## Finding the biaxial strain in the (010) plane that gives Zn3HgS4 (Pm) a chosen band gap

We want the biaxial strain in the (010) plane at which Zn3HgS4 (Pm) has a band gap of 0.62 eV. A deviation of up to 0.02 eV is acceptable. The calculations use LDA in VASP. Structure relaxation was done separately, with r2SCAN. Only the settings 0, +1, +2 and +3 % are open to us.

We begin at 0 %. The result is 0.93 eV. The first run used an extreme setting. Its value is too high. Only settings on one side remain. The next run uses +1 %. It gives 0.84 eV. Fitting a straight line to the last two runs gives about +3.4 %. So the next run is at +3 %. It gives 0.62 eV. This meets the target within the tolerance. The search took three runs.

Below, each run appears once, in the order in which it was made.

```
strain (%)	band gap (eV)
0	0.93
1	0.84
3	0.62
```